We seek the strain along [0001] under uniaxial stress at which Al2Ni (CdI2 type) has a volume per atom of 13.43 Å³. A deviation of 0.01 Å³ is accepted. The volume per atom is calculated with PBEsol, using GPAW. The choice of setting is limited. A run can be made at -2.4, -1.6, -0.8 and 0 % only.

The search starts at 0 %, which gives 13.54 Å³.

The current value is too high. We recall that stretching a crystal usually gives it more volume. This points to -1.6 % as the next setting, and the calculation gives 13.43 Å³.

This is within the tolerance. No further run is needed.